The aim of this part is to find the share of Ge replaced by Si at which the lattice parameter c of Co3NiGe2 (Pm) reaches 7.07 Å, to within 0.01 Å, using MACE-MPA-0 calculations in MACE. Only the settings 0, 25, 50, 75 and 100 % were available for the runs.

I started with a run at 25 %, which gives 7.20 Å. This is too high, and one run alone does not show which way to go, so a second run was made at 50 %, which gives 7.16 Å. Since the last change moved the value the right way but not far enough, I went further to 100 %, where the result is 7.07 Å. This meets the target of 7.07 Å within the tolerance, which brought the search to an end.